Suppose we need BaCa3O4 (C2/m) with a band gap of 2.88 eV, within 0.01 eV. Which biaxial strain in the (010) plane achieves this? Calculations with PBE in VASP 6.6.1 will tell. Structural relaxation was not part of these runs: it had been done before with PBEsol. Calculations are available only at the following settings: -2.25, -1.5, -0.75 and 0 %.

A first calculation at 0 % returns 2.95 eV.

Our first choice was an extreme setting, and it produced a value that is too high. Only one side of the range is left to search. Running -1.5 % gives 2.88 eV.

Since this result is within the tolerance of the target, no further run is needed.